Among 16 crystals of space group Cm, one with a formation energy of -2.8195 eV/atom is sought. The tolerance is 0.1000 eV/atom. Calculations use PBEsol in the unnamed code and cover one candidate per run. Earlier calculations give the mean nearest-neighbour distance for every candidate. The table lists them.

```
candidate,mean nearest-neighbour distance (Å)
Co2CuAg,2.463
AlIn6As7,2.583
AlGa3Sb3As,2.553
AlGaInAs3,2.478
ScZnCuSe3,2.425
CdAg2PbTeS3,2.534
Mg5ZnO6,2.009
ZrTiV2O8,1.844
Al7Sb4As3,2.529
GaSb3P4,2.539
Al2GaIn3N6,1.958
Lu2AlGaO6,1.957
Al2Ga3InP6,2.307
Si7Ge4C,2.228
ZnCu2SiSeS3,2.223
ZrTi3Si8,2.497
```

Guide for the search: earlier results for crystals of space group Cm. In these, the formation energy is mostly higher where the mean nearest-neighbour distance is larger.

Si7Ge4C is calculated first. It gives 0.1792 eV/atom. Since the value is too high, Lu2AlGaO6 follows. Its mean nearest-neighbour distance of 1.957 Å is smaller. The calculation gives -2.8750 eV/atom. The tolerance is met. This crystal is the result of the search.